The aim is to find the biaxial strain in its plane at which Sb2TeSe2 (single layer) has a maximum zone-centre phonon frequency without LO shift of 207 cm⁻¹, to within 2 cm⁻¹. Calculations were performed with r2SCAN using VASP 6.6.1. Calculations are available only at the following settings: -3, -1.5, 0, +1.5 and +3 %.

At -3 %, the initial calculation yields 214 cm⁻¹.

The search began at the end of the range of settings. That result exceeded the target, which leaves settings in only one direction. Accordingly, -1.5 % followed, with a result of 207 cm⁻¹.

As the result falls within the tolerance, the search is complete.